To find the pressure at which NiCuAgSn (R3m) attains a lattice parameter c of 21.655 Å, within 0.060 Å, we performed a series of r2SCAN calculations with the unnamed plane-wave code. Since runs are possible only at 0, 5, 10 and 20 GPa, the answer is restricted to these values.

Starting at 0 GPa, we obtain 22.108 Å. It is known that pressure usually shortens the lattice parameters. As the current result was too high, this pointed to 10 GPa as the next setting, and the run there gave 21.393 Å. The straight line defined by the last two results crosses the target at approximately 6.3 GPa, so the next run was made at 5 GPa, the nearest available setting. It yields 21.683 Å. This value lies within the tolerance, so the search was complete after three runs.